Calculations with PET-OMat-S in UPET are used to find the thickness of a film with (11-20) faces at which the mean nearest-neighbour distance of B2PN (P3m1) comes to 1.6317 Å, to within 0.0010 Å. Calculations are available only at 5.8, 7.2, 8.6 and 10.1 Å.

The first run, at 7.2 Å, gives 1.6295 Å. This is below the target. As a single run does not show which direction to take, a second run is made at 10.1 Å. It gives 1.6415 Å. The target is now bracketed by the runs at 7.2 Å and 10.1 Å. A run at 8.6 Å, between these two settings, gives 1.6321 Å. This lies within the tolerance, and no further runs are required.